This section traces a search for the biaxial strain in the (100) plane at which the density of PdPt3Si4 (Pm) equals 11.41 g/cm³, within 0.02 g/cm³, based on PBEsol calculations performed in VASP 6.6.1. It should be kept in mind that the calculations were restricted to -1.2, 0, +1.2 and +2.4 %.

We begin at 0 %, where the calculation yields 11.27 g/cm³.

The current value is too low, and the physics offers a clear guide here: stretching a crystal usually lowers its density. Following this, the search turns to -1.2 %, where the value is 11.41 g/cm³.

That result is close enough to the target, so no further runs are needed. In total the search took two runs.